To find the biaxial strain in its plane at which Pt3TeSe3S2 (single layer) has a mean nearest-neighbour distance of 2.468 Å (within 0.002 Å), calculations were run with PBEsol using Quantum ESPRESSO. Within this data set, results can only be looked up at -2, -1, 0, +1 and +2 %.

The first setting tried is 0 %, and the result is 2.457 Å. The current value is too low, and stretching a crystal usually moves its atoms apart. The search therefore moves to +1 %, which gives 2.465 Å. Since the last step did not go far enough, +2 % is tried next, and it gives 2.473 Å. No setting meets the tolerance. The target of 2.468 Å lies between the results for +1 % and +2 %, which are neighbouring settings, but neither result is close enough. The closest is +1 %, with 2.465 Å. A straight line between the two results reaches 2.468 Å at about +1.4 %.

All runs from this section appear in the table that follows, listed in the order they were made.

```
strain (%)  mean nearest-neighbour distance (Å)
0                                         2.457
1                                         2.465
2                                         2.473
```